The task is to find, among 12 crystals of four elements, one whose band gap equals 1.7 eV to within 0.1 eV. Candidates are calculated one after another with PBE, using CP2K 2026.2. The geometries were not optimised in these calculations but taken from an earlier relaxation with r2SCAN.

The candidates are listed below together with their mean atomic mass, which is known beforehand.

| candidate | structure | mean atomic mass (u) |
|---|---|---|
| MgSiSnO5 | Amm2 | 31.39 |
| Zr6HfTiN8 | P2/m | 55.36 |
| WMoSi2Ge2 | Amm2 | 80.20 |
| KCSN | Pbcm | 24.29 |
| SrZrTi2O6 | P4/mmm | 37.06 |
| GeSnSeS3 | Ima2 | 61.08 |
| Zr2HfTiO8 | I-42m | 44.73 |
| ZrHfTi2O8 | Pmm2 | 41.12 |
| Sr2TaAlO6 | P4/mmm | 47.92 |
| Ta3Nb4VC8 | Cm | 66.34 |
| Ti2NbVSi4 | Pmmm | 43.99 |
| TaNb2VO10 | Pm | 41.26 |

In crystals of four elements, as earlier calculations show, a higher mean atomic mass mostly coincides with a smaller band gap. The search takes this tendency as its guide.

Beginning with Sr2TaAlO6, the band gap is found to be 1.1 eV. Too low, then. Moving to a lower mean atomic mass leads to TaNb2VO10 (41.26 u), for which the calculation returns 1.7 eV. The result identifies this crystal as the one sought, which concludes the search.